## The density of Cu3TeS3Cl (R3m) as a function of share of Cu replaced by Ag: work so far

Using AM05 in SIESTA, we search for the share of Cu replaced by Ag that brings the density of Cu3TeS3Cl (R3m) to 4.711 g/cm³, accepting any result within 0.008 g/cm³. We can run the calculation at 0, 33.3, 66.7 and 100 %, but not at settings between these values.

Our first calculation was done at 33.3 %. It gives 4.827 g/cm³. The value is above the target. With only one point we cannot yet see the direction, so the next run was at 100 %, giving 4.872 g/cm³. The direction was wrong. On the other side, at 0 %, the result is 4.709 g/cm³. That result falls inside the tolerance, and the search ends after three runs. Between the runs, an interpolation suggests that 4.711 g/cm³ would be hit at about 0.6 %.

The table below lists all runs described above, in the order in which they were made.

| share replaced (%) | density (g/cm³) |
|---|---|
| 33.3 | 4.827 |
| 100 | 4.872 |
| 0 | 4.709 |